## Search of crystals that contain silicon for a given band gap

Goal: among 11 crystals that contain silicon, find one with a band gap of 4.67 eV, within 0.20 eV. Band gap is calculated one candidate at a time with PBEsol in CP2K 2026.2. Before this step, each structure was relaxed with PBE.

The table lists the known mean atomic mass of each candidate.

```
candidate,mean atomic mass (u)
Si2N2O (Cmc2_1),20.0
Sc2SiGeO7 (Cm),27.5
Si3SnC2 (I-4m2),37.8
Si4GeSn (Imm2),50.6
Ni3PdSi4 (Pmc2_1),49.4
TiSi2SnO8 (Pm),29.2
CoPtSiGe (P2_1),88.7
CdNiSi2O6 (C2/c),32.3
ZrHfSi2O8 (I-4),37.8
ZrTiSi2Ge2 (F222),56.8
Si6Ge3Sn2C5 (Imm2),42.7
```

The choice follows a trend seen before in crystals that contain silicon. A higher mean atomic mass there mostly means a smaller band gap.

First candidate: Si3SnC2. Band gap: 0.00 eV.

The result is below target, so Si2N2O, with a lower mean atomic mass of 20.0 u, is next. It gives 4.71 eV.

That matches the target of 4.67 eV, so this crystal is the answer. Search closed after two runs.